We ask which of 8 crystals with the cubic perovskite structure has a formation energy of −2.3505 eV/atom, within 0.0500 eV/atom. The formation energy is calculated with SevenNet-0+D3(BJ) in SevenNet, one candidate at a time. For each candidate, the table below lists the mean nearest-neighbour distance obtained in earlier calculations.

```
candidate  mean nearest-neighbour distance (Å)
CsBaI3                                    3.57
CsPbI3                                    3.41
CsSnI3                                    3.33
KNbO3                                     2.18
CsSrI3                                    3.45
LaInO3                                    2.25
YAlO3                                     2.00
CsGeI3                                    3.18
```

The choice of candidates is guided by earlier results for crystals with the cubic perovskite structure, in which a larger mean nearest-neighbour distance usually came with a higher formation energy. The first candidate is CsGeI3, and its formation energy comes out as −1.1600 eV/atom. Since the value is too high, we move to a crystal with a smaller mean nearest-neighbour distance, namely KNbO3 at 2.18 Å. Its result is −2.5311 eV/atom. Drawing a straight line through the two most recent results, the target corresponds to a mean nearest-neighbour distance of roughly 2.31 Å. Of the candidates left, LaInO3 (2.25 Å) is nearest, and its result is −2.3234 eV/atom. The search thus ends with this crystal, which matches the target of −2.3505 eV/atom within the tolerance. In total it took three runs.